HSE06 calculations in VASP 6.6.1, one candidate at a time, seek a band gap of 1.1 eV (within 0.1 eV) among 15 crystals with the zinc-blende structure. Before these calculations, each structure was relaxed with PBEsol.

Each candidate's mean atomic mass is known beforehand and listed below.

| candidate | mean atomic mass (u) |
|---|---|
| GaBi | 139.35 |
| MgSe | 51.64 |
| CuCl | 49.50 |
| HgSe | 139.78 |
| GaN | 41.87 |
| SiC | 20.05 |
| ZnS | 48.72 |
| NbP | 61.94 |
| ZrC | 51.62 |
| BeTe | 68.31 |
| GeSn | 95.67 |
| CdS | 72.23 |
| SiSn | 73.40 |
| TiGe | 60.25 |
| HgO | 108.29 |

In earlier results for crystals with the zinc-blende structure, the band gap is mostly smaller where the mean atomic mass is higher. Candidates are chosen accordingly.

1. First candidate: BeTe, giving 2.6 eV.
2. The result is too high, so HgO follows, with a higher mean atomic mass of 108.29 u. It yields 0.0 eV.
3. By a straight line through the last two results, the target lies at a mean atomic mass of about 91.38 u. GeSn (95.67 u) is nearest and yields 0.0 eV.
4. Too low, hence a lower mean atomic mass. CdS, at 72.23 u, gives 2.2 eV.
5. A straight line through the last two points calls for a mean atomic mass of about 83.95 u. SiSn, whose mean atomic mass is 73.40 u, comes nearest and gives 1.1 eV.

The result is within the tolerance, and this crystal is the one sought.